Which share of Pt replaced by Pd gives GaPt3 (Cu3Au type) a lattice parameter a of 3.936 Å, within 0.001 Å? Runs with PBE in VASP settle it. The available settings are 0, 16.7, 50, 83.3 and 100 %, and no others can be run.

A run at 50 % yields 3.931 Å. The value is below the target. With one run the direction is unknown, so a second run follows at 0 %. It gives 3.941 Å. A straight line through the last two runs reaches the target at about 25 %. The nearest available setting is 16.7 %, which gives 3.938 Å. Neither neighbour is within the tolerance: 16.7 % and 50 % bracket 3.936 Å but both miss. Closest: 16.7 %, at 3.938 Å. A straight line between the two gives roughly 26 %.

The table below lists all runs in the order they were made.

| share replaced (%) | a (Å) |
|---|---|
| 50 | 3.931 |
| 0 | 3.941 |
| 16.7 | 3.938 |